### Finding a crystal with a target band gap among crystals that contain sulfur

The task is to find, among 12 crystals that contain sulfur, a crystal with a band gap of 2.674 eV within 0.080 eV. We calculate one candidate after another with r2SCAN, using VASP 6.6.1. From earlier calculations, I already know the formation energy of every candidate:

```
candidate           formation energy (eV/atom)
Rb2Y2S3O (Pm)                          -2.3201
LiAgGeS3 (P2_1)                        -0.6818
Ge3Sb2Te3S3 (Cm)                       -0.0814
MoSn3S8 (R-3m)                         -0.4611
NbCu3S4 (P-43m)                        -0.7321
Pb6Te2Se3S (Cm)                        -0.5577
BeCu3S4 (P-43m)                        -0.4919
HfS2 (fluorite)                        -1.4391
KS (P-62m)                             -1.1208
Sn3PbS4 (Pm-3m)                        -0.4503
Cu3AgGe4P4S4 (R3m)                     -0.2473
Sc2Ge2Te3S2 (Cm)                       -0.8828
```

The choice follows a trend from earlier results. In crystals that contain sulfur, the band gap is mostly smaller when the formation energy is higher.

We start with Cu3AgGe4P4S4, whose band gap comes out at 0.000 eV.

With the result below the target, we turn to a lower formation energy. The candidate Rb2Y2S3O has a formation energy of -2.3201 eV/atom and gives 2.668 eV.

The result falls within the tolerance, so this is the crystal the search is after.